Using VASP 6.6.1 with rev-vdW-DF2, we calculate the ionisation energy of 10 films with (001) faces one by one until one comes to 3.97 eV, within 0.10 eV. The crystal structures had been relaxed with PBE before these calculations. The table lists the band gap for each candidate, taken from earlier calculations.

```
candidate	crystal structure	film	band gap (eV)
Si5Te2O8(001)	–	9 Å, Te at the surface	1.492
Si5Se2O8(001)	–	9 Å, Se at the surface	2.274
Si5S2O8(001)	–	9 Å, S at the surface	2.715
MgH2(001)	rutile	12.0 Å	3.427
MoPbO4(001)	I4_1/a	15.4 Å	2.753
Sc2InN3(001)	Immm	19.4 Å	0.463
GeO2(001)	–	9 Å, O at the surface	0.473
ZnAs(001)	Pbca	11.5 Å	0.527
SiO2(001)	–	9 Å, O at the surface	3.411
LuN(001)	rock salt	11.9 Å	0.194
```

Among films with (001) faces, a larger band gap has mostly gone with a higher ionisation energy in earlier results, and the search uses this as a guide.

The first candidate is SiO2(001), and its ionisation energy comes out as 8.29 eV. Since the value is above the target, we turn to LuN(001), with a smaller band gap of 0.194 eV. It returns 3.63 eV. Linear estimate from the last two results: a band gap of about 0.429 eV. The nearest remaining candidate, Sc2InN3(001) at 0.463 eV, gives 4.03 eV. This crystal falls within the tolerance and is therefore the match. The search took three runs.